**Finding the biaxial strain in the (001) plane that gives HfGe2SnO8 (Cmm2) a chosen minimum direct gap**

At what biaxial strain in the (001) plane does the minimum direct gap of HfGe2SnO8 (Cmm2) come to 1.67 eV, within 0.01 eV? I answered this with PBEsol calculations in VASP. In practice, runs were possible at the following settings and no others: 0, +0.75, +1.5 and +2.25 %.

A first run was made at 0 %, and the result is 1.79 eV. The first run used the setting at one end of the available range, and the value it gave was too high. This meant that only the settings on one side of it were left to try, so the next run used +1.5 %, which gave 1.64 eV. With the target between the results for 0 % and +1.5 %, a run at +0.75 % was the obvious next step. It gives 1.71 eV. No setting gave a result within the tolerance. The target of 1.67 eV lies between the results for +0.75 % and +1.5 %, which are neighbouring settings, but neither is close enough. The nearer of the two is +1.5 %, with 1.64 eV, and a straight line between the two results reaches the target at about +1.18 %.